We want to find which of 13 crystals with the rock-salt structure has a density of 5.258 g/cm³, within 0.100 g/cm³. We calculate the density for one candidate at a time with AM05 in VASP. Each candidate comes with a known mean atomic mass, listed in the table below.

```
candidate	mean atomic mass (u)
TlCl	119.91
KCl	37.27
YSe	83.94
LaN	76.46
SrS	59.84
InSe	96.90
YN	51.46
AlSe	52.98
CaO	28.04
YSb	105.33
CdSe	95.69
SnS	75.38
TaN	97.48
```

Earlier results show a trend for crystals with the rock-salt structure. When their mean atomic mass is higher, their density is mostly higher as well, so I let this guide the choice.

We begin the search with LaN. Its density comes out as 7.008 g/cm³.

With the result above the target, we turn to a lower mean atomic mass. The candidate SrS has a mean atomic mass of 59.84 u and gives 3.674 g/cm³.

A straight line through the last two results places the target at a mean atomic mass of about 67.74 u. Of the remaining candidates, SnS comes closest (75.38 u), and it gives 5.279 g/cm³.

That is close enough to 5.258 g/cm³, and the search ends with this crystal.